Finding the strain along [001] under uniaxial stress that gives SrCuO2 (Cmcm) a target volume per atom

The volume per atom of SrCuO2 (Cmcm) depends on the strain along [001] under uniaxial stress, and the task is to find the setting at which it equals 14.485 Å³ within 0.010 Å³. All calculations use CHGNet 0.3.0 in the chgnet package. For this question, the available settings are -3.6, -2.4, -1.2 and 0 %. Runs at any setting in between cannot be made.

At 0 %, the first run gives a value of 14.647 Å³.
Stretching a crystal usually gives it more volume, as is known from physics. With the current value too high, this fixes the side on which the next setting lies, and −1.2 % was therefore run. Its result was 14.559 Å³.
A linear estimate from the last two points puts the target at roughly −2.2 %. The next run is therefore made at −2.4 %, the nearest available setting, and gives 14.482 Å³.
This is within the tolerance, and the search ends here after three runs.